At which biaxial strain in its plane does the electron affinity of InS (single layer) come to 4.66 eV, within a tolerance of 0.03 eV? Calculations with PBE, carried out in GPAW, are used to answer this. Runs were possible at 0, +1.5, +3 and +6 % only, and the discussion below is confined to these settings.

The first calculation, at +3 %, gives 4.99 eV.

The value lies above the target. To establish the direction of the dependence, the calculation is repeated at +1.5 %, where the result is 4.83 eV.

A linear estimate based on the last two runs places the target near -0.1 %. The closest setting that can be used is 0 %, and there the result is 4.66 eV.

With this result, the target of 4.66 eV is met within the tolerance, and the search concludes after three runs.